**Pressure needed for Te6H2C7 (P-1) to reach a target volume per atom**

For Te6H2C7 (P-1), the pressure was sought at which the volume per atom equalled 17.672 Å³ to within 0.100 Å³. All runs used r2SCAN+rVV10 in the unnamed plane-wave code. Runs were restricted to 0, 1.5, 3 and 4.5 GPa.

The search started at 0 GPa, which gave 20.745 Å³. It was known that pressure lowers the volume per atom. As the current value was too high, the search moved to 3 GPa, which gave 18.136 Å³.

The step had not gone far enough. Going on to 4.5 GPa gave 17.406 Å³. The search ended without a match. 3 GPa and 4.5 GPa were adjacent settings whose results bracketed 17.672 Å³, yet both fell outside the tolerance. 4.5 GPa came closest at 17.406 Å³, and a straight line between the two results reached the target at roughly 4.0 GPa.